### Selection by ionisation energy from films with (11-20) faces

Among 12 films with (11-20) faces, which one has an ionisation energy of 4.973 eV to within 0.070 eV? I find out by calculating candidates one by one with PBEsol, in Quantum ESPRESSO.

From earlier calculations, the candidates have the band gaps shown here.

\begin{tabular}{lrrr}
\hline
candidate & crystal structure & film & band gap (eV) \\
\hline
MgSnO3(11-20) & R-3 & 10.6 Å & 1.394 \\
BN(11-20) & wurtzite & 7.6 Å & 3.914 \\
AlGaInN3(11-20) & P3m1 & 4.9 Å & 0.818 \\
YCoO3(11-20) & R-3c & 10.7 Å & 0.156 \\
In4CdP4Se(11-20) & R3m & 4.2 Å & 1.733 \\
In3SbP2(11-20) & P3m1 & 6.5 Å & 0.425 \\
InTlS2(11-20) & P6\_3/mmc & 3.8 Å & 2.002 \\
LaSeF(11-20) & P6\_3/mmc & 8.4 Å & 1.977 \\
GaIn3AsN3(11-20) & P3m1 & 3.6 Å & 1.366 \\
SnPbTeSe(11-20) & R3m & 6.6 Å & 0.337 \\
Al4GaSb2P3(11-20) & R3m & 8.1 Å & 0.813 \\
SiSnC2(11-20) & R3m & 5.0 Å & 0.166 \\
\hline
\end{tabular}

Among films with (11-20) faces, a larger band gap has mostly gone with a higher ionisation energy in earlier results. I let this guide which candidate to try.

I start with SnPbTeSe(11-20) and obtain 4.432 eV.

Since the result lies below the target, I choose a candidate with a larger band gap. It is GaIn3AsN3(11-20) (1.366 eV), and the result is 5.395 eV.

On a straight line through the last two results the target lies at a band gap of about 0.915 eV, so I go to AlGaInN3(11-20), which comes nearest among the rest at 0.818 eV. It yields 5.195 eV.

The value exceeds the target. Next comes In3SbP2(11-20), with a smaller band gap of 0.425 eV, and it gives 5.007 eV.

This crystal meets the target of 4.973 eV, so the search ends here.